### Finding the pressure that gives Hf2WSiO8 (Pm) a target density

We want to find the pressure at which Hf2WSiO8 (Pm) has a density of 8.877 g/cm³, to within 0.008 g/cm³, using PET-OMAD-S in UPET. Runs are only possible at the following settings: 0, 1.5, 3 and 4.5 GPa.

A first run at 0 GPa comes out at 8.827 g/cm³.

Our current value is too low. Physics points the way here: pressure raises the density. Following that, we moved to 3 GPa and obtained 8.935 g/cm³.

A straight line through the last two runs reaches the target at about 1.4 GPa. The nearest available setting is 1.5 GPa, and it gives 8.881 g/cm³.

That is close enough to the target of 8.877 g/cm³, and no further runs are needed.